The task: among 11 crystals that contain magnesium, find one with a longitudinal speed of sound of 6.7 km/s, within 0.2 km/s. Each candidate takes a SevenNet-l3i5 calculation in SevenNet 0.13.0, run one after another.

We start from the mean nearest-neighbour distance values of the candidates, which come from earlier calculations:

\begin{tabular}{lrr}
\hline
candidate & structure & mean nearest-neighbour distance (Å) \\
\hline
Mg3Zn2Se2S3 & R3m & 2.428 \\
Mg2ZnCdS4 & P4/mmm & 2.646 \\
Mg3AlGaO6 & R3m & 1.957 \\
MgZn3Se4 & P3m1 & 2.498 \\
MgMn2B2 & Cmmm & 2.064 \\
Mg4ZnO5 & I4/m & 2.120 \\
Mg4AsCl5 & P-62m & 2.533 \\
Ba3MgP2O & P4/mmm & 2.578 \\
SrMg2Bi2 & P-3m1 & 3.075 \\
MgGa2O4 & spinel & 2.003 \\
LaLuMgGe2 & Cmmm & 2.813 \\
\hline
\end{tabular}

Earlier results for crystals that contain magnesium show that those with a larger mean nearest-neighbour distance mostly have a lower longitudinal speed of sound. We use this to guide the choice.

Candidate one is Mg3Zn2Se2S3, and its longitudinal speed of sound is 5.0 km/s.

This lies below the target. A crystal with a smaller mean nearest-neighbour distance comes next, namely MgMn2B2 (2.064 Å), and the result is 6.8 km/s.

This is the crystal we were looking for.